Thickness of a film with (110) faces needed for a given mean nearest-neighbour distance in NaC (I4_1/acd)

This search varies the thickness of a film with (110) faces for NaC (I4_1/acd). The target is a mean nearest-neighbour distance of 1.8737 Å, give or take 0.0010 Å. The calculations use PBEsol in VASP 6.6.1. The runs are limited to 4.7, 7.1, 9.5 and 11.8 Å.

First run: at 7.1 Å, the value is 1.8886 Å. The value is above the target. The direction is not yet known, so a second run follows at 9.5 Å. It gives 1.8900 Å.

The result moved away from the target. Reversing the direction, we run at 4.7 Å and get 1.8742 Å. This is within the tolerance of the target, 1.8737 Å. The search ends here, after three runs.